Selection from crystals that contain silicon by minimum direct gap

A crystal with a minimum direct gap of 7.2 eV, within 0.2 eV, was sought among 13 crystals that contain silicon. The minimum direct gap was calculated for one candidate after another with mBJ in VASP. The crystal structures had been relaxed with PBEsol before these calculations were made. Below, each candidate is given with its mean atomic mass, which was known in advance.

\begin{tabular}{lrr}
\hline
candidate & structure & mean atomic mass (u) \\
\hline
Zn4SiGeO8 & I-4 & 35 \\
Hf2SiSnO8 & I-4m2 & 53 \\
Si3SnO8 & C2 & 28 \\
Si3GeO8 & C2 & 24 \\
Hf5SiN8 & R-3m & 74 \\
Mg2SiSnO6 & R3 & 29 \\
Si3GeO8 & P3 & 24 \\
SiO2 & P3\_221 & 20 \\
SiGe & R3m & 50 \\
MgSiN2 & Pna2\_1 & 20 \\
Mg2SiO4 & spinel & 20 \\
HfSiGe2O8 & C2 & 40 \\
Mg2TiSiO6 & R3 & 22 \\
\hline
\end{tabular}

The candidates were chosen with the help of earlier results for crystals that contain silicon, in which a higher mean atomic mass mostly goes together with a smaller minimum direct gap. The first calculation was done for Hf5SiN8 and gave a minimum direct gap of 2.4 eV. To bring the result up, HfSiGe2O8 was taken next, as its mean atomic mass of 40 u is lower. It gave 7.2 eV. This lies within the tolerance, and the search was stopped after two runs, with this crystal as the result.